# A screen of crystals of three elements by longitudinal speed of sound

Which of 15 crystals of three elements has a longitudinal speed of sound of 4.27 km/s, within 0.10 km/s? This is answered by calculating the longitudinal speed of sound of one candidate at a time, with PET-OMat-S in UPET. Below, the candidates are listed with their mean atomic mass, which did not need to be calculated for the search.

```
candidate  structure  mean atomic mass (u)
CoNiP2          Pmma                  44.9
InPd2Sb       Pmn2_1                 112.4
ScTaSn2       Pmn2_1                 115.8
Fe6CoNi       P4/mmm                  56.6
Mg2AsI           R3m                  62.6
Pt4Bi5P3          R3                 159.8
Ti3NbSi4        Pmm2                  43.6
TaNbCo4         R-3m                  84.9
TaVNi6          Pmm2                  73.0
FeCo2Ni       I4/mmm                  58.1
GaMo2C           R3m                  68.4
Mn2HgTe3       I-4m2                 115.5
Co2NiAg         Pmm2                  71.1
LaFe3Sn2      P6/mmm                  90.6
TaNb3P4           Cc                  72.9
```

Among crystals of three elements, earlier results suggest that the longitudinal speed of sound mostly falls as the mean atomic mass rises. The search uses this to choose the next candidate.

The search begins with FeCo2Ni, which gives 5.68 km/s.

That is above the target. The next candidate therefore has a higher mean atomic mass: LaFe3Sn2, at 90.6 u, which gives 4.23 km/s.

This is the crystal that was looked for, found after two runs.